Question: at which biaxial strain in the (11-20) plane does the band gap of Li2GeTeO6 (R3) reach 1.76 eV, within 0.01 eV? Calculations with PBE in ABINIT answer it. Runs are possible only at -1.5, -1, -0.5 and 0 %.

First run at −1.5 %: 1.81 eV.

Because the first run already sits at the end of the available range and its result is too high, the search continues on the one remaining side with −1 %, which yields 1.76 eV. This meets the target of 1.76 eV within tolerance, and no further runs are needed.